Search over pressure for V2RuMo (Heusler), target maximum zone-centre phonon frequency without LO shift 251.33 cm⁻¹ within 0.60 cm⁻¹, using MACE-MPA-0 in MACE. Choice of setting is restricted to 0, 1.5, 3, 4.5 and 6 GPa.

First run at 1.5 GPa: 254.63 cm⁻¹. Too high. A second run at 0 GPa shows which way to go. It gives 251.53 cm⁻¹. This lies within tolerance. No further runs are needed.